### Screening crystals of space group P-62m for a target effective electron mass

Goal: find one of 9 crystals of space group P-62m with an effective electron mass of 0.239 mₑ, within 0.010 mₑ. Candidates are calculated one by one with PBEsol in the unnamed code. For each candidate, the minimum direct gap is known from earlier calculations. The table shows these values.

| candidate | minimum direct gap (eV) |
|---|---|
| Na5AgTe3 | 0.67 |
| Cd6SeS5 | 0.51 |
| K5AgTe3 | 1.18 |
| ThCs2F6 | 6.46 |
| K5AgS3 | 1.23 |
| Mg6SeS5 | 3.14 |
| Rb5AgTe3 | 1.14 |
| Ca2PH3O6 | 1.36 |
| Ca6SeS5 | 2.55 |

The choice follows a trend seen in earlier results for crystals of space group P-62m. When the minimum direct gap is larger, the effective electron mass is mostly larger too. The first candidate is K5AgS3. Its effective electron mass comes out as 0.309 mₑ. Too high. We pick a candidate with a smaller minimum direct gap, Cd6SeS5 (0.51 eV). The result is 0.095 mₑ. The last two results give a linear estimate: a minimum direct gap of about 0.99 eV. Of the candidates left, Rb5AgTe3 is closest, at 1.14 eV. It gives 0.243 mₑ. This is the crystal the search looked for.